The question is which of 11 crystals of four elements has a band gap of 3.883 eV, within 0.200 eV. The band gap is calculated with WC in SIESTA, one candidate at a time. The table below lists the formation energy of each candidate, as known from earlier calculations.

```
candidate   structure  formation energy (eV/atom)
Sr2HfSnO6        I4/m                       -3.06
In2NiAg2Au       P3m1                       -0.02
ZnCdGeO4         Imma                       -1.42
NaSc2AuO4        C2/m                       -2.62
BaZrB2O6          R-3                       -3.05
HfTiCN             Pm                       -1.58
NbPb2SbO6      P4/mmm                       -1.69
Hf3Nb2MoN6      P-3m1                       -1.66
SiGeSn2O8        Pmmm                       -1.71
RbLiNb2O6          R3                       -2.64
Na2YTe2F         Cmmm                       -1.71
```

Earlier results for crystals of four elements show that those with a higher formation energy mostly have a smaller band gap, which helps guide the choice. The first candidate is HfTiCN, and its band gap comes out as 0.000 eV. Too low. Moving to a lower formation energy, the next candidate is Sr2HfSnO6 at -3.06 eV/atom, giving 3.910 eV. With that, the search is over, since this crystal meets the target within tolerance.